Using UPET with PET-OMat-S, we calculate the Young's modulus of 13 crystals that contain carbon one by one until one comes to 369 GPa, within 10 GPa. Earlier calculations give the formation energy of each candidate:

```
candidate,structure,formation energy (eV/atom)
Ta2Mo4CN5,P3m1,-0.54
Zr2Hf2CN3,C2/m,-1.64
HfVSiC,R3m,-0.52
Ti2Nb2CN3,I4/mmm,-1.21
ZrNb2CN2,P3m1,-1.03
Zr4Nb2C3N3,Pm,-1.25
Lu2FeCoC2,Pmmm,-0.35
Ti4CN3,P4/mmm,-1.58
ZrHf2TiC2N2,P3m1,-1.22
HfTaNbC3,I4mm,-0.74
Hf5Ti3C4,P3m1,-0.62
Ti2Fe4SnC,R-3m,0.15
GeSn3C2,P6_3mc,0.72
```

Among crystals that contain carbon, a higher formation energy has mostly gone with a lower Young's modulus in earlier results, and the search uses this as a guide.

1. The first result, for Hf5Ti3C4, is 181 GPa.
2. Since the value is below the target, we turn to Ti4CN3, with a lower formation energy of -1.58 eV/atom. It returns 428 GPa.
3. Linear estimate from the last two results: a formation energy of about -1.35 eV/atom. The nearest remaining candidate, Zr4Nb2C3N3 at -1.25 eV/atom, gives 369 GPa.

With this, the crystal that was looked for is found.